**Screening crystals of two elements by density**

Using the unnamed code with r2SCAN+rVV10, the density is calculated for one candidate at a time, to find which of 15 crystals of two elements has a value of 3.88 g/cm³, within 0.20 g/cm³. Each candidate's mean atomic mass is known in advance and appears in the table below.

| candidate | structure | mean atomic mass (u) |
|---|---|---|
| NaF | rock salt | 21 |
| HfN | rock salt | 96 |
| V2O5 | P2_1/m | 26 |
| SiSe | WC type | 54 |
| SrO | zinc blende | 52 |
| MgS | zinc blende | 28 |
| NaH | P6_3mc | 12 |
| La2O3 | P-3m1 | 65 |
| MgO | Cmcm | 20 |
| InAs | zinc blende | 95 |
| CdSe | Cmcm | 96 |
| NiBr2 | R-3m | 73 |
| GaAs | zinc blende | 72 |
| BP | P6_3/mmc | 21 |
| SrO | P6_3/mmc | 52 |

For crystals of two elements, previous calculations suggest that a higher mean atomic mass usually goes together with a higher density. The search made use of this trend. The first candidate is NaF, and its density comes out as 2.92 g/cm³. This is too low, so the next candidate has a higher mean atomic mass: MgS, with 28 u. It gives 2.08 g/cm³. Against the rule of thumb, MgS gives a value further from the target. So the mean atomic mass is only a rough guide, and more candidates are tried. Since the result is below the target, a crystal with a higher mean atomic mass is chosen next. This is SrO (zinc blende), whose mean atomic mass is 52 u, and it gives 3.99 g/cm³. This matches the target of 3.88 g/cm³ within the tolerance, so the search among the crystals ends here.